Exercise: choosing among crystals of space group P4/nmm that contain silicon by density

Among 16 crystals of space group P4/nmm that contain silicon, we seek a density of 3.1 g/cm³, within 0.3 g/cm³. Each trial is one MACE-MPA-0 calculation in MACE.

The table below lists the mean atomic mass of each candidate, known in advance.

\begin{tabular}{lr}
\hline
candidate & mean atomic mass (u) \\
\hline
TiWSi4 & 57.3 \\
Li2TiSiO5 & 18.9 \\
TaSiP & 80.0 \\
TaSiAs & 94.7 \\
CeMoSi & 88.1 \\
MoSiAs & 66.3 \\
PdSi & 67.3 \\
YPt2Si2 & 107.0 \\
HfSiS & 79.5 \\
SmAuSi & 125.1 \\
CoNiSi4 & 38.3 \\
HfCoNiSi2 & 70.5 \\
TaWSi4 & 79.5 \\
NaAlSi & 26.0 \\
NaGaSi & 40.3 \\
YMnSi & 57.3 \\
\hline
\end{tabular}

For crystals of space group P4/nmm that contain silicon, earlier results show that those with a higher mean atomic mass mostly have a higher density, so the choice follows mean atomic mass.

1. Calculating CoNiSi4 first yields a density of 4.8 g/cm³.
2. The result is above the target, so we move to a lower mean atomic mass and take Li2TiSiO5, at 18.9 u. Result: 3.0 g/cm³.

The search ends here: this crystal is the one sought, after two runs.